# Dependence of the uniaxial stress of GaIn3P4 (Cm) on strain along [001] under uniaxial stress

Calculations with PET-MAD-S 1.6 in UPET 0.3.1 are used to determine the strain along [001] under uniaxial stress at which GaIn3P4 (Cm) has a uniaxial stress of 0.96 GPa, within 0.09 GPa. Calculations are available only at -1, -0.5, +0.5 and +1 %, so the question can be answered only for these settings.

At +0.5 %, the initial calculation yields 0.44 GPa.

Given that more stretching needs more tensile stress, and that the present value is too low, the setting +1 % follows. Its result is 0.91 GPa. That value is acceptable, and the search is complete.